Zn2GeSnN4 (Pc): the share of Zn replaced by Mg that gives the wanted band gap

At which share of Zn replaced by Mg does the band gap of Zn2GeSnN4 (Pc) come to 1.38 eV, within 0.05 eV? This is determined with PBE in Quantum ESPRESSO. Calculations are available for 0, 25, 50, 75 and 100 % only.

The first calculation, at 25 %, results in 0.99 eV. With the value too low and only one run available, the direction is unknown. A second run is therefore made at 0 %, giving 0.71 eV. A straight line through the last two runs reaches the target at about 60 %. The nearest available setting, 50 %, gives 1.22 eV. From the last two runs, a straight line suggests about 66 %. The closest setting available is 75 %, which yields 1.38 eV. The target is thus met within the tolerance after four runs.